**The effective electron mass of crystals of three elements: locating a crystal with a wanted value**

The question is which of 10 crystals of three elements has an effective electron mass of 0.44 mₑ, within 0.02 mₑ. It is answered by calculating the effective electron mass of the candidates one by one, with mBJ in VASP. The structures were not relaxed in these calculations. They had already been relaxed with r2SCAN.

From earlier calculations, the minimum direct gap is already available for every candidate. These values are shown below.

| candidate | structure | minimum direct gap (eV) |
|---|---|---|
| NbAlO4 | P2/c | 4.142 |
| InAg7O4 | R-3m | 1.054 |
| Hg3SeS2 | R3 | 0.444 |
| Ag2CO3 | P6_3/mmc | 2.698 |
| Mg2ZnO3 | P-6m2 | 4.213 |
| AlInO3 | R-3 | 4.626 |
| MgSiO3 | P2_1/c | 7.043 |
| In3BN4 | Pm | 1.082 |
| MgZnSe2 | Cm | 3.397 |
| AlIn2P3 | Imm2 | 2.199 |

Earlier results for crystals of three elements show that those with a larger minimum direct gap mostly have a larger effective electron mass. This is used to guide the choice of the next candidate.

First, In3BN4 is calculated, and a value of 0.17 mₑ is found. The result lies below the target. For this reason AlIn2P3 is taken next, as its minimum direct gap is larger (2.199 eV). A value of 0.17 mₑ is obtained. This result is too low, so a crystal with a larger minimum direct gap is chosen next: MgZnSe2, whose minimum direct gap is 3.397 eV. It gives 0.23 mₑ. A larger minimum direct gap should bring the value up, so Mg2ZnO3 is chosen, with 4.213 eV. Its result is 0.44 mₑ. This crystal is therefore the one that was looked for, and the search is complete.